The task is to find the biaxial strain in the (0001) plane at which the volume per atom of Cd4TeSe2S (P3m1) reaches 30.830 Å³, within 0.040 Å³. Calculations with PET-OMat-S in UPET answer it. The search is limited to -1, -0.5, 0, +0.5 and +1 %. Runs cannot be made at any other setting.

The first run is at −0.5 %. It gives 30.279 Å³. So far the result is too low. Since stretching a crystal usually gives it more volume, the search moves to 0 %. That run gives 30.457 Å³.

A linear estimate from the last two runs points to about +1.05 %. The closest setting that can be used is +1 %. The result there is 30.822 Å³. That is close enough to 30.830 Å³. No further runs are needed.